The aim is to identify, among 11 crystals that contain selenium, one with a band gap of 1.5 eV within 0.1 eV. The candidates are calculated one after the other with GLLB-SC in GPAW. Prior to these calculations, the structures had been relaxed with HSE06+D3. The mean atomic mass of each candidate is already known and is listed in the table below.

```
candidate  structure  mean atomic mass (u)
InSe        P6_3/mmc                 96.90
GeSeS         P2_1/c                 61.22
As2Se3          C2/m                 77.35
MoSe2            R3m                 84.63
GaSe             R3m                 74.35
Bi4P2Se3       P-3m1                126.09
Zr3Se5S           R3                 77.84
InSe             R3m                 96.90
GaSe           P-6m2                 74.35
PH2SeC8F3        P-1                 17.67
AlIn2Se3          P1                 82.26
```

Among crystals that contain selenium, earlier results indicate that the band gap is mostly smaller where the mean atomic mass is higher. The candidates are selected with this in mind.

As the first candidate, GaSe (P-6m2) is taken. Its band gap comes out as 1.8 eV. Since the value exceeds the target, a candidate with a higher mean atomic mass is chosen, namely MoSe2 (84.63 u). The calculation yields 1.5 eV. Since this value lies within the tolerance, the crystal is identified as the one that was sought, two runs having been made in all.